Degree of spin polarisation near the Fermi level screening across crystals that contain silicon

Sought: a crystal, out of 8 crystals that contain silicon, whose degree of spin polarisation near the Fermi level is within 2.0 % of 35.5 %. Method: revTPSS. Program: VASP. One candidate per run. Lattice parameters and atomic positions come from an earlier relaxation with PBE.

The mean atomic mass of each candidate is already known:

| candidate | mean atomic mass (u) |
|---|---|
| Fe2CoSi (P4/mmm) | 49.7 |
| VSi2BiS2 (P4mm) | 63.4 |
| Zr2VIr3Si3 (Amm2) | 99.4 |
| CoNiSi (P3m1) | 48.6 |
| VInSi2S2 (P4mm) | 47.7 |
| MnSi (P2_13) | 41.5 |
| Zr2VPd3Si3 (Amm2) | 70.8 |
| VGaSiC (P3m1) | 40.2 |

Earlier results for crystals that contain silicon show that those with a higher mean atomic mass mostly have a lower degree of spin polarisation near the Fermi level. This guides the choice of candidates.

Zr2VIr3Si3 is taken first. Result: 5.0 %.

The result is too low. Zr2VPd3Si3, with a lower mean atomic mass of 70.8 u, follows and gives 7.9 %.

Too low. Moving to a lower mean atomic mass, Fe2CoSi (49.7 u) is calculated next and gives 60.8 %.

A straight line through the last two results puts the target at a mean atomic mass of about 59.8 u. Of the remaining candidates, VSi2BiS2 comes nearest (63.4 u). It gives 35.0 %.

This meets the target within the tolerance, and the search among the crystals ends here.